There are 10 crystals of space group Pm to choose from. We want a refractive index of 2.1, with a tolerance of 0.1. The unnamed code computes one candidate at a time with PBEsol. The table gives the band gap for each candidate. These values come from earlier calculations.

```
candidate     band gap (eV)
Ba4ClF7                 6.0
Al5In3N8                1.6
Li4Cd2GeSnS8            2.1
Y2Au2S3O                1.6
Al3Ga2InP6              1.3
MgZnCd2S4               1.6
ScAlB2N4                2.1
LaBr2Cl                 3.3
Cs3RbPb4Br12            2.7
Mg4ClF7                 4.3
```

We limit the rule to crystals of space group Pm. For these, earlier results show that a larger band gap mostly means a lower refractive index. The next candidate is chosen accordingly.

1. First candidate: MgZnCd2S4, with a refractive index of 2.4.
2. Too high. The next candidate needs a larger band gap. We take Li4Cd2GeSnS8, at 2.1 eV. The result is 2.3.
3. A linear estimate asks for a band gap of about 3.1 eV. Of the remaining crystals, LaBr2Cl is nearest, with 3.3 eV. This gives 2.1.

The result meets 2.1. So this crystal is the answer.